### Picking one of the crystals of three elements by its transverse speed of sound

Here is our question. Which of 13 crystals of three elements has a transverse speed of sound of 2.34 km/s, within 0.09 km/s? We calculate the transverse speed of sound for one candidate at a time, using SevenNet-0 in SevenNet 0.13.0.

The mean atomic mass does not need to be calculated. The table below gives it for every candidate.

```
candidate,structure,mean atomic mass (u)
WMo2Si6,C222,60.47
Al2SnO5,Cmcm,31.58
Na3InO2,Pmmm,35.96
Li2SnF6,P-31m,27.40
FeNi2Cu,P2/m,59.19
Y4AlN5,I4/mmm,45.26
TaAuO4,P2/c,73.65
SnSiO4,I-4,35.13
Fe3CoNi2,P4/mmm,57.31
Ba3InO,Pm-3m,108.56
Ti3NbMn4,Fmmm,57.03
Ni3RuSi8,Cmmm,41.82
HfZn3Al3,R-3m,65.08
```

Earlier work on crystals of three elements gives us a hint. If the mean atomic mass is higher, the transverse speed of sound is mostly lower. We follow this hint when choosing.

1. Our first choice is Y4AlN5. For it we obtain 4.16 km/s.
2. The target is lower than this. We move to a crystal with a higher mean atomic mass. That is Ba3InO, at 108.56 u. The result is 1.69 km/s.
3. This result is too low. So we pick a crystal with a lower mean atomic mass. We choose TaAuO4, whose mean atomic mass is 73.65 u. It gives 1.54 km/s.
4. The result for TaAuO4 is a surprise. It lies further from the target, although the mean atomic mass suggested otherwise. The mean atomic mass is not the only factor. The search continues. Since the value is too low, the search moves to a lower mean atomic mass: Ti3NbMn4 (57.03 u), giving 2.93 km/s.
5. By a straight line through the last two points, the target lies near 64.08 u in mean atomic mass. HfZn3Al3 (65.08 u) is nearest and gives 2.24 km/s.
6. A linear estimate from the last two results places the target near a mean atomic mass of 63.91 u. The closest remaining candidate is WMo2Si6, at 60.47 u, giving 2.29 km/s.

This crystal is the one we wanted. The search ends after six runs.